Our question concerns SiGeSn2O8 (Immm): what biaxial strain in the (001) plane brings its band gap to 3.71 eV, give or take 0.03 eV? To find out, we run HSE06@PBE calculations in GPAW 26.7.0. The structures entering these calculations come from an earlier relaxation with PBEsol. For this task, the runs have been set up at -2.25, -1.5, -0.75 and 0 % and at no other settings.

Our first run is at 0 %, and it comes out at 3.30 eV. Run one took an extreme setting and fell short. Settings on one side are all that is left. Trying −1.5 % gives 3.73 eV. That is close enough to the target of 3.71 eV, and the search stops after two runs.